Finding a crystal with a target maximum zone-centre phonon frequency without LO shift among crystals of three elements

Here the search is over 14 crystals of three elements for a maximum zone-centre phonon frequency without LO shift of 665.5 cm⁻¹, allowing 20.0 cm⁻¹. The calculations are done one at a time with PBEsol in VASP 6.6.1.

Earlier calculations give the mean nearest-neighbour distance for every candidate, listed below.

```
candidate          mean nearest-neighbour distance (Å)
NaBiO3 (R3c)                                     2.141
CaAl2S4 (I-4)                                    2.335
MgHgTe2 (R3m)                                    2.798
InPtSn (Pmmn)                                    2.754
Zn3CdTe4 (Cm)                                    2.645
TiGeO3 (Amm2)                                    1.854
Li2InAu (F-43m)                                  2.786
CaNi2Si2 (I4/mmm)                                2.438
Y3Zn2Pd (P4/mmm)                                 3.012
GaCuSe2 (R-3m)                                   2.323
Ga2Se2S (Cm)                                     2.348
NaLiS (P6_3/mmc)                                 2.567
Ca3AsI3 (Pm-3m)                                  3.073
InBSb2 (R3m)                                     2.426
```

Earlier results show that, for crystals of three elements, those with a larger mean nearest-neighbour distance mostly have a lower maximum zone-centre phonon frequency without LO shift. The choice of candidates follows this.

The first candidate is InBSb2, with a maximum zone-centre phonon frequency without LO shift of 513.8 cm⁻¹.

That falls short, so the next candidate is NaBiO3, with a smaller mean nearest-neighbour distance of 2.141 Å. Its result is 619.2 cm⁻¹.

Too low, so the next choice is TiGeO3, whose mean nearest-neighbour distance is smaller at 1.854 Å. The result is 674.4 cm⁻¹.

This crystal matches the target within tolerance, which ends the search.